Which strain along [100] under uniaxial stress brings the volume per atom of Cd3TeS2 (Cmc2_1) to 27.662 Å³? We accept results within 0.020 Å³. Each run is done with UPET at the PET-OMAD-S level. Runs can be done at 0, +1.2, +2.4 and +3.6 % and nowhere else. Any answer has to come from one of these settings.

The first run, at +3.6 %, gives 27.789 Å³.

The last result is too high. The relevant physics is that stretching a crystal usually gives it more volume. +2.4 % lies on the side this suggests. Its result is 27.710 Å³.

A linear estimate from the last two points puts the target near +1.7 %. We run +1.2 %, the closest setting. It gives 27.628 Å³.

The search ends without a match. The target, 27.662 Å³, falls between the results for the neighbouring settings +1.2 % and +2.4 %. Both miss it by more than the tolerance. +1.2 % comes closest, at 27.628 Å³. Interpolating linearly gives about +1.7 %.

The runs above are summed up in the next table. Rows follow the order of the runs.

| strain (%) | volume per atom (Å³) |
|---|---|
| 3.6 | 27.789 |
| 2.4 | 27.710 |
| 1.2 | 27.628 |